Among 11 films that contain oxygen, I search for an electron affinity of 2.518 eV within 0.100 eV, using PBEsol in VASP for one candidate after another. I used structures that had been relaxed beforehand with r2SCAN.

The band gap of each candidate is known from earlier calculations and is listed below.

```
candidate	crystal structure	film	band gap (eV)
PbSbAsO6(11-20)	P312	5.2 Å	3.0
SiGeO4(100)	Cmmm	9.2 Å	2.7
MgO(11-20)	wurtzite	9.9 Å	3.1
Y2ScAlO6(11-20)	P-6m2	7.1 Å	3.2
HfGeO4(100)	Cmmm	9.7 Å	0.8
Ag4WO4(001)	I4/mmm	9.7 Å	1.4
LiTaO3(11-20)	R3c	7.8 Å	3.1
BaZrO3(100)	I4/mcm	11.9 Å	3.5
Ca4P2O(100)	I4/mmm	11.3 Å	0.2
HfSnO4(100)	Cmmm	13.4 Å	1.5
InGaZnO4(11-20)	R3m	8.2 Å	1.4
```

In earlier results for films that contain oxygen, the electron affinity mostly falls as the band gap rises, so a larger band gap points to a smaller electron affinity. I picked candidates on that basis. My first calculation is for InGaZnO4(11-20) and gives 4.665 eV. Too high, so next comes PbSbAsO6(11-20) with a larger band gap of 3.0 eV, giving 3.630 eV. Since the value is above the target, I choose BaZrO3(100), whose band gap is larger at 3.5 eV. Its result is 2.467 eV. With this result, the search is complete. This is the crystal I was after.